Search among crystals of four elements for a given band gap

The task is to find, among 12 crystals of four elements, one with a band gap of 5.162 eV to within 0.200 eV. Candidates are calculated one by one with r2SCAN in Quantum ESPRESSO 7.5. The crystal structures had previously been relaxed with PBE. The mean atomic mass of each candidate is already known and is listed below.

| candidate | mean atomic mass (u) |
|---|---|
| BaSrTi2O6 (P4mm) | 41.7 |
| NaCu3SO (R3m) | 43.6 |
| BaSrTi2O6 (Amm2) | 41.7 |
| Ta3Nb3C5N (C2) | 74.6 |
| NbCr2WN2 (P4/nmm) | 68.1 |
| Fe3NiPdPt (Pmm2) | 88.0 |
| Y2TaNbO8 (P1) | 48.3 |
| Li2TaNbO6 (Amm2) | 38.4 |
| FeNiPdPt (Pmmm) | 104.0 |
| LaScB2O6 (R-3) | 30.1 |
| Y3Al3NiPd2 (P-6) | 68.8 |
| Ba2LaTaO6 (R-3) | 69.1 |

Within crystals of four elements, earlier work shows that a smaller band gap is mostly found together with a higher mean atomic mass, and candidates are chosen accordingly.

1. Starting with Ba2LaTaO6, one obtains 3.899 eV.
2. The result falls short of the target. The next candidate is therefore Y2TaNbO8, whose mean atomic mass is lower at 48.3 u, and it yields 3.197 eV.
3. Against expectation, the result for Y2TaNbO8 is further off, and the mean atomic mass alone cannot be relied upon. With the result below the target, LaScB2O6 follows, having a mean atomic mass of 30.1 u, which is lower. Its result is 5.285 eV.

The target is met by LaScB2O6, at 5.285 eV, after three runs.